**Selection of a crystal by formation energy from crystals of four elements**

The aim is to find, among 11 crystals of four elements, one with a formation energy of −2.138 eV/atom, within 0.090 eV/atom. Candidates are calculated one after the other with PBE in VASP. Previous calculations provide the following mean nearest-neighbour distance for the candidates.

```json
[
  {"candidate": "LaY2Al3O9", "structure": "P-3m1", "mean nearest-neighbour distance (Å)": 2.0111},
  {"candidate": "LiY3Ag2Pd2", "structure": "R-3m", "mean nearest-neighbour distance (Å)": 2.8383},
  {"candidate": "Ag6TeSCl2", "structure": "C2", "mean nearest-neighbour distance (Å)": 2.5772},
  {"candidate": "NaSr3BiO6", "structure": "R-3c", "mean nearest-neighbour distance (Å)": 2.2725},
  {"candidate": "K2TaVO6", "structure": "Fm-3m", "mean nearest-neighbour distance (Å)": 2.0979},
  {"candidate": "YZnAsO", "structure": "P4/nmm", "mean nearest-neighbour distance (Å)": 2.4145},
  {"candidate": "Nb5MoP3C3", "structure": "P3m1", "mean nearest-neighbour distance (Å)": 2.3051},
  {"candidate": "HgPbTeS", "structure": "P3m1", "mean nearest-neighbour distance (Å)": 2.8069},
  {"candidate": "Co3Pd3Si2Ge", "structure": "P-6", "mean nearest-neighbour distance (Å)": 2.3881},
  {"candidate": "ZrHfCr2N4", "structure": "P2/m", "mean nearest-neighbour distance (Å)": 2.1488},
  {"candidate": "LuTiSO6", "structure": "P312", "mean nearest-neighbour distance (Å)": 1.8489}
]
```

The choice of the next candidate follows a trend from earlier results for crystals of four elements: where the mean nearest-neighbour distance is larger, the formation energy is mostly higher as well.

1. The calculation for LaY2Al3O9 comes first and yields −3.237 eV/atom.
2. Since the value is below the target, the search moves to a larger mean nearest-neighbour distance. NaSr3BiO6, at 2.2725 Å, yields −2.134 eV/atom.

The search ends with this crystal.